**Finding a crystal with a given elastic constant C44 among crystals of the Cu3Au type**

This section searches 14 crystals of the Cu3Au type for one with an elastic constant C44 of 98 GPa, to within 5 GPa. Candidates are calculated one at a time with PBEsol in VASP.

Earlier calculations give the volume per atom for each candidate, as shown in the following table.

```
candidate  volume per atom (Å³)
Zr3Ga                      19.8
Al3Ag                      16.4
Zn3Sn                      17.4
TaCo3                      11.5
ZrPt3                      16.0
InPd3                      15.6
NbZn3                      14.6
AlFe3                      11.7
ScRh3                      14.5
Ru3Sb                      14.9
NaHg3                      23.3
CaCd3                      23.6
MnCu3                      12.0
Mg3Hg                      20.7
```

Earlier results for crystals of the Cu3Au type indicate that a larger volume per atom mostly goes together with a lower elastic constant C44. The choice of candidates was based on this.

The first calculation is made for Zn3Sn and gives 3 GPa.

The value falls short of the target, and the search therefore moves to a smaller volume per atom. For TaCo3, with a volume per atom of 11.5 Å³, the result is 189 GPa.

By a linear estimate from the last two runs, the target lies at a volume per atom of about 14.4 Å³. The calculation for the nearest remaining candidate, ScRh3 with 14.5 Å³, gives 137 GPa.

The last two results define a straight line that reaches the target at a volume per atom of about 16.8 Å³. Of the candidates not yet calculated, Al3Ag (16.4 Å³) is closest, and its result is 14 GPa.

A linear estimate from the two most recent results places the target near a volume per atom of 15.1 Å³. Among the crystals left, Ru3Sb, with 14.9 Å³, is closest and yields 93 GPa.

This value meets the target within the tolerance, so this crystal is the one being looked for.